Question: which of 11 crystals that contain gallium reaches a Debye temperature of 449 K, within 20 K? I compute candidates one by one using MACE-MPA-0 in MACE. The mean atomic mass is already known for each candidate, as listed below.

```
candidate      structure  mean atomic mass (u)
AlGa                R-3m                 48.35
Na2AlGaSi4O12         C2                 22.35
YGaO3               C2/m                 41.33
Al3Ga2AsP4           R3m                 41.92
GaB2PN2            I-4m2                 25.06
GaIn4Sb5           I-4m2                113.78
Ga5In3N8              Pm                 50.32
Nd2AlGaO6            R-3                 48.12
AlGa                Aem2                 48.35
GaIn2Sb3            P3m1                110.77
Sr3GaO             Pm-3m                 69.72
```

Guide for the choice: in earlier results for crystals that contain gallium, crystals with a higher mean atomic mass have mostly had a lower Debye temperature. Starting with GaIn4Sb5, I obtain 189 K. Below the target, so the next candidate should have a lower mean atomic mass. Sr3GaO, at 69.72 u, gives 272 K. That is too low, so I turn to a crystal with a lower mean atomic mass: YGaO3, at 41.33 u. It gives 453 K. The result is close enough to 449 K. I take this crystal as the answer.